Calculations with SevenNet-l3i5, carried out in SevenNet 0.13.0 for one candidate after another, are used to find which of 11 crystals that contain silicon has a formation energy of -2.276 eV/atom within 0.100 eV/atom.

Each candidate has a mean nearest-neighbour distance known from earlier calculations. These values appear in the following table.

```
candidate         mean nearest-neighbour distance (Å)
BaIn2Si2O8 (P-3)                               1.7824
Si2SnO6 (C222)                                 1.6600
Si9C (I-4)                                     2.1635
Co2NiIrSi8 (R3m)                               2.3105
CaSi2O5 (C2/c)                                 1.7473
Zr3SiO8 (P2/m)                                 1.9791
LaSiB12 (P4/mmm)                               1.8626
SiGe7 (R3)                                     2.4422
Mg6SiO8 (P6_3mc)                               1.8411
Si2TeS3 (C2)                                   2.2149
Mn6AlSi (Pm-3)                                 2.3003
```

In the search that follows, one guide is the trend seen earlier for crystals that contain silicon: where the mean nearest-neighbour distance is larger, the formation energy is mostly higher as well.

1. The first candidate is LaSiB12, whose formation energy comes out at -0.048 eV/atom.
2. With the last value too high, Si2SnO6 is taken next, as its mean nearest-neighbour distance (1.6600 Å) is smaller. The calculation yields -2.266 eV/atom.

That matches the target of -2.276 eV/atom within the tolerance, so this is the crystal that was looked for.